Which of 10 crystals that contain germanium has an effective hole mass of 0.9 mₑ, within 0.1 mₑ? We calculate the effective hole mass for one candidate at a time, with r2SCAN+rVV10 in VASP 6.6.1. The band gap of each candidate is known from earlier calculations:

```
candidate   structure  band gap (eV)
Sc2Ge2Te5       P-3m1          0.776
Ge2O3             R-3          3.139
GeBi4Te6S       P-3m1          0.583
GeBi3SbSe7       P3m1          0.502
Ge2SeS         Pmn2_1          1.175
ScGeBi3S7        P3m1          1.159
ScGeBi3Se7       P3m1          0.919
GeO              Cmce          2.066
MgGe5O6          Pmm2          0.731
GeSnTeS           R3m          0.458
```

Among crystals that contain germanium, a larger band gap has mostly gone with a larger effective hole mass in earlier results, and the choice follows this.

1. Sc2Ge2Te5 comes first and gives 0.7 mₑ.
2. This is too low, so next is a crystal with a larger band gap: Ge2SeS, with 1.175 eV. It gives 0.4 mₑ.
3. Contrary to the rule of thumb, Ge2SeS moved the result away from the target. Band gap alone does not decide it, and we go on. Since the value is too low, we pick GeO, whose band gap is larger at 2.066 eV. The result is 1.0 mₑ.

This is the crystal that was looked for, and the search ends.